## Locating the biaxial strain in the (0001) plane that yields a desired minimum optical phonon frequency for MgSiO3 (R-3)

This section locates the biaxial strain in the (0001) plane at which the calculated minimum optical phonon frequency of MgSiO3 (R-3) equals 260.2 cm⁻¹, within 0.9 cm⁻¹. All runs use MACE-MPA-0 in MACE. Calculations are available only at -1.5, 0, +1.5 and +3 %.

We start at 0 % and obtain 265.5 cm⁻¹.

This is too high, and one run does not show which direction lowers it. A second run at +3 % gives 253.6 cm⁻¹.

Drawing a straight line through the last two results points to about +1.3 %. The run at +1.5 %, closest to this, gives 260.1 cm⁻¹.

The run at +1.5 % gives 260.1 cm⁻¹, which meets the target of 260.2 cm⁻¹ after three runs.